Finding the biaxial strain in the (001) plane at which Sr3Ca3ZnAu2Hg (Amm2) reaches a target volume per atom

The target for Sr3Ca3ZnAu2Hg (Amm2) is a volume per atom of 30.5 Å³, within 0.1 Å³. The setting to find is the biaxial strain in the (001) plane, and PET-OMAD-S calculations in UPET are used for it. Keep in mind that runs are restricted to -2.4, -1.2, 0, +1.2 and +2.4 %.

At 0 %, the result is 29.9 Å³. The value so far is too low. Since stretching a crystal usually gives it more volume, the next setting to try is +1.2 %. It gives 30.2 Å³. Going by a straight line through the last two results, the target should be near +2.4 %. At +2.4 %, the nearest setting, we get 30.6 Å³. With 30.6 Å³ at +2.4 %, the target is met after three runs.